Finding the biaxial strain in the (001) plane that gives NiAs2 (Pnnm) the wanted mean nearest-neighbour distance

Here we search for the biaxial strain in the (001) plane that gives NiAs2 (Pnnm) a mean nearest-neighbour distance of 2.363 Å, within 0.002 Å. Each run is a calculation with PBEsol in CP2K. One practical point before we go on: calculations can be done only at 0, +0.75, +1.5 and +2.25 %.

Our first run is at 0 %. It gives 2.337 Å.

The value so far is too low. Since stretching a crystal usually moves its atoms apart, the next run uses +1.5 %, and it gives 2.363 Å. Good, that lies within the tolerance of the target value. The search ends here.